Which of the 10 crystals that contain selenium reaches a band gap of 0.7 eV, within 0.1 eV? We answer this by calculating candidates one at a time with PBEsol in Elk 10.4.9. Before these calculations, the structures had already been relaxed with PBE.

The mean atomic mass is already known for each candidate and is listed in the table below.

| candidate | structure | mean atomic mass (u) |
|---|---|---|
| MgZnSe2 | P3m1 | 62 |
| PbSe | rock salt | 143 |
| Mg2SeS | P3m1 | 40 |
| HgSe | wurtzite | 140 |
| Pb4Se3S | Pm-3m | 137 |
| PdTeSe | P2_1/c | 104 |
| MgPbSeS | R3m | 86 |
| CeSeO | half-Heusler | 78 |
| ScTaPb2Se6 | Fm-3m | 111 |
| SrSe | rock salt | 83 |

Within crystals that contain selenium, earlier results link a higher mean atomic mass to a smaller band gap in most cases. This relation shapes the choice of candidates.

1. Our first calculation was for Pb4Se3S. Its band gap is 0.2 eV.
2. The target lies higher, so we went to a crystal with a lower mean atomic mass: ScTaPb2Se6, at 111 u, which gives 0.0 eV.
3. Against the rule of thumb, ScTaPb2Se6 takes us further from the target. Clearly the mean atomic mass is not the only factor. Since the value is too low, we picked MgPbSeS, which has a lower mean atomic mass of 86 u. The result is 0.7 eV.

This crystal meets the target within the tolerance, so no further candidates were needed after three runs.